**The band gap of crystals that contain fluorine and the search for a target value**

I wanted to find out which of 10 crystals that contain fluorine had a band gap of 4.768 eV, within 0.300 eV. The candidates were calculated one at a time with PBEsol in VASP 6.6.1.

For each candidate, the formation energy was known from earlier calculations. The values were as follows.

| candidate | formation energy (eV/atom) |
|---|---|
| CsCu2F3 (Cmcm) | -1.4954 |
| HgPb3F8 (Pm-3m) | -2.1282 |
| SnPF (P-6m2) | -0.6014 |
| Cu2F3 (R-3c) | -1.2629 |
| RbNa3F4 (Pm-3m) | -2.5689 |
| LiCu2F4 (spinel) | -1.7211 |
| RbLiF2 (C2/c) | -2.8169 |
| CaZrF6 (Fm-3m) | -3.8577 |
| Cu5Br4F (I4/mmm) | -0.2724 |
| Cd2NF (R-3m) | -0.4530 |

For crystals that contain fluorine, earlier results had shown that a higher formation energy mostly went with a smaller band gap. The next candidate was chosen with this in mind.

1. I started with Cd2NF, which gave 0.000 eV.
2. This was too low, so a crystal with a lower formation energy was chosen next: RbNa3F4, whose formation energy was -2.5689 eV/atom. It gave 4.679 eV.

At 4.679 eV, RbNa3F4 was close enough to 4.768 eV, and the search was complete after two runs.